# Required strain along [11-20] under uniaxial stress for a given band gap of SnSe2 (CdI2 type)

For SnSe2 (CdI2 type) I looked for the strain along [11-20] under uniaxial stress that gives a band gap of 0.214 eV, accepting a deviation of up to 0.006 eV. The calculations were done with PBE+D3(BJ) in GPAW 26.7.0. My runs are limited to 0, +0.5, +1 and +1.5 %.

A first calculation at 0 % yields 0.346 eV. The first run was at the end of the setting range, and its value was too high. With only one direction left, I moved to +1 %, which gave 0.261 eV.

The straight line through the last two results meets the target at about +1.55 %. At +1.5 %, the closest setting, the result is 0.218 eV. The result is within tolerance of the target, so no further runs are needed. Total: three runs.

All runs from the steps above appear below in chronological order.

| strain (%) | band gap (eV) |
|---|---|
| 0 | 0.346 |
| 1 | 0.261 |
| 1.5 | 0.218 |